We look for the shear strain between [001] and [100] that brings the mean nearest-neighbour distance of VBiN2F2 (Cmmm) to 1.9899 Å, to within 0.0005 Å, calculating with MACE-MPA-0 in MACE 0.3.16. Only the settings 0, +2.25, +4.5 and +6.75 % were available for the calculations.

The search begins at 0 %, with a result of 1.9964 Å. Because the starting setting was already at the edge of the range, a result that is too high leaves the search with only one direction to move in. Trying +2.25 % next gives 1.9928 Å. Going by a straight line through the last two runs, the target lies at about +4.1 %. So the next run is at +4.5 %, the nearest possible setting, which gives 1.9896 Å. The result is within the tolerance, so the search is complete after three runs in total.